The goal is a minimum direct gap of 0.699 eV for ZrHf4Se10 (single layer), with a tolerance of 0.030 eV. We vary the biaxial strain in its plane and calculate each case with PBEsol in GPAW 26.7.0. The available settings are limited to 0, +1.2, +2.4 and +4.8 %. Other settings cannot be computed.

A first calculation at 0 % gives 0.407 eV.

The opening run, at one extreme of the settings, fell short of the target. Because of this, only settings on one side are left. We try +2.4 % next and obtain 0.685 eV. That value is near enough to the target, so we stop after two runs.